Finding a target strain normal to the plane for TaCuN2 (R-3m) by varying the biaxial strain in the (10-10) plane

Here we search for the biaxial strain in the (10-10) plane that gives TaCuN2 (R-3m) a strain normal to the plane of -0.91 %, with a tolerance of 0.10 %, by running PBE calculations in GPAW. Runs are available at -1.6, -0.8, +0.8 and +1.6 % and at no other settings.

A first calculation at +0.8 % yields -0.46 %. Our current value is too high. Because a crystal that is stretched in a plane usually gets thinner across it, the next run uses +1.6 %, and the result is -0.91 %. That result is close enough to -0.91 %, and we can stop.